## Searching crystals of space group R3m for a wanted minimum direct gap

Question: which of 13 crystals of space group R3m reaches a minimum direct gap of 0.98 eV, to within 0.09 eV? Candidates are run one after another with PW91 in VASP 6.6.1. All geometries were relaxed with PBEsol first, and the values here were calculated on those. The mean atomic mass is already known for every candidate and is listed below.

```
candidate	mean atomic mass (u)
BaTiO3	46.6
Zr2CoAuSn2	112.6
ZnCdSeS	72.2
GaAlP2	39.7
SnPb4TeSe4	139.1
Si3Ge	39.2
CuBiTeSe	119.8
MgZnTe2	86.2
Al2CS	24.5
AgBiTeSe	130.9
AlGa4Sb5	91.5
Zr2AuIrSn2	134.8
ScAlN2	25.0
```

Earlier results for crystals of space group R3m show that those with a higher mean atomic mass mostly have a smaller minimum direct gap. This helps decide which candidate to try next.

We start with MgZnTe2, which gives 1.39 eV.

The result is above the target, so the next candidate should have a higher mean atomic mass. Zr2CoAuSn2, with 112.6 u, comes out at 0.96 eV.

So this is the crystal we were looking for.